Goal: the biaxial strain in the (010) plane at which the volume per atom of Ti3Nb2Cr3N8 (Pm) reaches 9.798 Å³, within 0.010 Å³. Calculations use SevenNet-0 in SevenNet. Calculations can be done for 0, +1.2, +2.4 and +3.6 % and for no other settings.

The first run is at +2.4 %. It gives 9.940 Å³. The result is too high. From physics, stretching a crystal usually gives it more volume. That points to +1.2 % as the next setting. +1.2 % gives 9.929 Å³. Not far enough yet. Going on to 0 % gives 9.801 Å³. The target was 9.798 Å³. This result is within the tolerance. No further runs are needed.

Each run from the steps above is listed here. The order is the order of the runs.

```json
[
  {"strain (%)": 2.4, "volume per atom (Å³)": 9.940},
  {"strain (%)": 1.2, "volume per atom (Å³)": 9.929},
  {"strain (%)": 0, "volume per atom (Å³)": 9.801}
]
```